At which pressure does the lattice parameter c of Zr2HfTiO8 (P-4m2) reach 10.12 Å, within 0.02 Å? We answer this with PBE calculations in the unnamed plane-wave code. We can run the calculation only at 0, 4, 8 and 16 GPa.

At 0 GPa, the starting point, the calculation yields 10.55 Å. So far the value is too high. Given that pressure usually shortens the lattice parameters, the search turns to 4 GPa, where the calculation yields 10.41 Å.

A linear estimate from the last two runs places the target near 12.3 GPa. We run at 16 GPa, the closest available setting, and obtain 10.12 Å. This lies within the tolerance, and the search ends after three runs.